Here's the question: at which strain along [010] under uniaxial stress does the volume per atom of Cu2SnS3 (Cc) reach 18.83 Å³, to within 0.01 Å³? We answer it with LDA calculations in the unnamed code. Before guessing, remember that the setting can only be -2.4, -1.6, -0.8 and 0 %, because those are the runs we are able to do.

Our first run is at 0 %, and it returns 18.93 Å³. With the value too high, and given that stretching a crystal usually gives it more volume, the next setting to try is -0.8 %. It gives 18.88 Å³. A straight line through the last two runs hits the target at about -1.60 %. The nearest available setting is -1.6 %, and there we get 18.83 Å³. Close enough to 18.83 Å³, and the search ends after three runs.

To keep track, the table below lists every run in the order we made them.

| strain (%) | volume per atom (Å³) |
|---|---|
| 0 | 18.93 |
| -0.8 | 18.88 |
| -1.6 | 18.83 |